Search over biaxial strain in the (001) plane for a target volume per atom in In6As4PN (Pmm2)

For In6As4PN (Pmm2), we searched for the biaxial strain in the (001) plane at which the volume per atom equals 25.09 Å³ to within 0.05 Å³, using PBEsol as implemented in VASP. Runs could be performed only at -2.4, -1.2, 0, +1.2 and +2.4 %.

At 0 %, the first calculation yields 25.19 Å³. Our value is too high. We know that stretching a crystal usually gives it more volume, so the next setting to try is -2.4 %, and it yields 24.68 Å³. Now the target is enclosed by the runs at -2.4 % and 0 %, and the next run is placed between them, at -1.2 %. It gives 24.94 Å³. The search ends without a setting that satisfies the tolerance. Although the target of 25.09 Å³ falls between the results at -1.2 % and 0 %, both miss it by more than the tolerance. The nearer result is that of 0 %, at 25.19 Å³, and interpolating linearly gives about -0.5 %.